**Matching a wanted volume per atom within crystals that contain chlorine**

The task is to find, among 16 crystals that contain chlorine, a crystal whose volume per atom is 46.825 Å³ within 0.600 Å³. Calculations with PBEsol in VASP 6.6.1 treat one candidate after another. Below, the mean atomic mass is listed for each candidate. These values are already known.

| candidate | structure | mean atomic mass (u) |
|---|---|---|
| Pr2MnN2Cl2 | I4/mmm | 62.24 |
| CsTiICl2 | P4/mmm | 75.72 |
| Rb2Cu2Br3Cl3 | Cm | 64.41 |
| LaBr2Cl | Pm | 83.54 |
| Rb2SeI3Cl3 | R3m | 81.88 |
| CsRbICl | P4mm | 95.18 |
| Cs2LiLuCl6 | Fm-3m | 66.04 |
| InBSCl4 | F-43m | 42.78 |
| Cs2Sr2Br3Cl3 | P-4m2 | 78.71 |
| Mg3ZnCl8 | P1 | 35.16 |
| Na3I2Cl | C2/c | 59.70 |
| Cs2NaInCl6 | Fm-3m | 61.63 |
| Cs2Pb2BrCl5 | I4/mmm | 93.74 |
| Cs2InAgBrCl5 | I4mm | 74.57 |
| ZnSnPbCl6 | P312 | 67.11 |
| LaSmCl6 | P-6 | 62.75 |

Earlier results for crystals that contain chlorine show that those with a higher mean atomic mass mostly have a larger volume per atom. This guides the choice among the candidates.

Starting with LaBr2Cl, we obtain a volume per atom of 28.625 Å³.

This is too low, so a crystal with a higher mean atomic mass is next: CsRbICl, with 95.18 u. It gives 46.811 Å³.

That settles the search: this crystal is the one wanted.